**Tuning the density of LaCrGe3 (P6_3/mmc) by biaxial strain in the (11-20) plane**

We look for the biaxial strain in the (11-20) plane at which the density of LaCrGe3 (P6_3/mmc) reaches 6.90 g/cm³, within 0.02 g/cm³, using PBE in GPAW 26.7.0. The available settings are -1.5, 0, +1.5 and +3 %, and runs are limited to these.

Starting at -1.5 %, the calculation yields 7.22 g/cm³. It is known that stretching a crystal usually lowers its density. As the current value is too high, the search moves to 0 % and obtains 7.06 g/cm³. A straight line through the last two runs reaches the target at about +1.5 %. The nearest available setting is +1.5 %, which gives 6.90 g/cm³. This lies within the tolerance of the target, so the search ends after three runs.